### How the biaxial strain in the (001) plane changes the mean nearest-neighbour distance of Si (diamond)

Here is our question. At which biaxial strain in the (001) plane does the mean nearest-neighbour distance of Si (diamond) reach 2.3358 Å, within 0.0010 Å? We answer it with r2SCAN calculations in GPAW. Only the following settings can be chosen for a run: -2.4, -1.6, -0.8 and 0 %.

We begin at 0 %. The first run gives 2.3596 Å. The current value is too high. Here the physics helps, since stretching a crystal usually moves its atoms apart. The next setting is therefore -1.6 %. It gives 2.3438 Å. A straight line through the two latest points crosses the target at roughly -2.41 %. So we go to -2.4 %, the nearest setting. This gives 2.3361 Å. We have hit the target within the tolerance. The search is over.